### Matching a wanted band gap for Ge3Sn3N8 (Imm2) by adjusting the share of Ge replaced by Si

We want the share of Ge replaced by Si at which Ge3Sn3N8 (Imm2) has a band gap of 0.7 eV, to within 0.1 eV. The runs use rev-vdW-DF2 in VASP 6.6.1. Structure relaxation was done separately, with HSE06. The available settings are 0, 33.3, 66.7 and 100 %. There are no runs at any other setting.

First run, at 33.3 %: 0.9 eV. 100 % next, since the result is too high and a single run shows no direction. It gives 1.7 eV. The step went the wrong way, so we switch sides to 0 %. It gives 0.7 eV. This lies within the tolerance of the target, and the search is done.